For Ta2O5 (Cmmm), the pressure required to bring the volume per atom to 13.597 Å³, within 0.020 Å³, was established by a series of PET-OMAD-S calculations with UPET 0.3.1. The search is limited to the values 0, 1.5, 3, 4.5 and 6 GPa, at which calculations can be performed.

The first calculation, performed at 6 GPa, yielded 13.425 Å³.

The value obtained so far was too low. Since pressure lowers the volume per atom, the search moved to 4.5 GPa, which gave 13.508 Å³.

A linear estimate from the previous two runs suggests 2.9 GPa. Accordingly, 3 GPa was chosen as the nearest available setting, yielding 13.594 Å³.

With this value, the target is reproduced within the tolerance, and the search was terminated.